A crystal is sought among 13 crystals of space group R-3 whose formation energy lies within 0.09 eV/atom of -0.40 eV/atom. The candidates are calculated in turn with PBEsol, run in GPAW 26.7.0. The table below gives the mean nearest-neighbour distance of every candidate, taken from earlier calculations.

\begin{tabular}{lr}
\hline
candidate & mean nearest-neighbour distance (Å) \\
\hline
ZnSiO3 & 1.8235 \\
Cr2Te3 & 2.6789 \\
BaNi2Bi2O8 & 2.0335 \\
AlAgGe2O6 & 1.9639 \\
MnSnO3 & 2.0611 \\
CdTiO3 & 1.9498 \\
CsBiF6 & 2.1511 \\
BaTiB2O6 & 1.5716 \\
Li6MoO6 & 1.9303 \\
MnGeO3 & 1.9276 \\
HfCdB2O6 & 1.5451 \\
Pd3PtAs8 & 2.4546 \\
GePbB2O6 & 1.5502 \\
\hline
\end{tabular}

The choice is guided by a trend seen in earlier results for crystals of space group R-3: where the mean nearest-neighbour distance is larger, the formation energy is mostly higher.

We start with Cr2Te3, which gives -0.15 eV/atom.

The last value is too high. Choosing a smaller mean nearest-neighbour distance leads to Pd3PtAs8, with a mean nearest-neighbour distance of 2.4546 Å, which gives -0.40 eV/atom.

Since this value is within the tolerance of the target, the crystal is the one sought, found after two runs.